Target: a mean nearest-neighbour distance of 2.567 Å, within 0.030 Å. The candidates are 9 crystals that contain zinc. Their mean nearest-neighbour distance is calculated one by one with PW91 in ABINIT. The table below gives the known mean atomic mass of each candidate.

| candidate | structure | mean atomic mass (u) |
|---|---|---|
| ZnO | wurtzite | 41 |
| ZnCd3O4 | P-43m | 58 |
| ZnHgSe2 | R3m | 106 |
| ZnCdSe2 | R3m | 84 |
| HgZnTe2 | R3m | 130 |
| ZnO | rock salt | 41 |
| Zn2TeSe | P3m1 | 84 |
| Zn2TeSe | P-4m2 | 84 |
| ZnCdTe2 | R3m | 108 |

Earlier results cover crystals that contain zinc. In them, a larger mean nearest-neighbour distance usually accompanies a higher mean atomic mass. That trend guides which candidate comes next.

The opening candidate is ZnCd3O4, with a result of 2.086 Å. That is too low. The next candidate has a higher mean atomic mass. It is ZnCdTe2, with a mean atomic mass of 108 u. It gives 2.724 Å. A straight line through the last two results puts the target at a mean atomic mass of about 96 u. Of the remaining candidates, ZnHgSe2 comes nearest, at 106 u. It gives 2.540 Å. This crystal is the one sought. The search ends.